A search was made for the pressure at which the mean nearest-neighbour distance of GaAlN2 (R-3m) equals 2.039 Å to within 0.002 Å, using PET-OMat-S as implemented in UPET 0.3.1. Calculations are available only at 0, 3, 6 and 12 GPa, so the search is confined to these settings.

Starting at 0 GPa, the calculation gives 2.070 Å. It is known that pressure usually brings the atoms closer together. As the result so far was too high, the search continued with 3 GPa, yielding 2.061 Å. According to a linear estimate from the last two runs, the target lies near 10.3 GPa. At 12 GPa, the nearest setting available, the calculation yields 2.039 Å. At 12 GPa, with 2.039 Å, the target of 2.039 Å is met after three runs in total.